For GaIn3S4 (Cm), we search for the biaxial strain in the (100) plane that brings the band gap to 1.68 eV, within 0.04 eV. Each run uses r2SCAN+D3(BJ) in GPAW. Only the settings -2, -1, 0, +1 and +2 % are available for a run, and the search stays within them.

We start at 0 % and obtain 1.28 eV. We need a second point, because the value is too low and one run does not show the way. At +1 % we get 1.07 eV. A linear estimate from the last two runs puts the target near -1.9 %. We run the nearest available setting, -2 %, and obtain 1.69 eV. The result falls within the tolerance, which completes the search.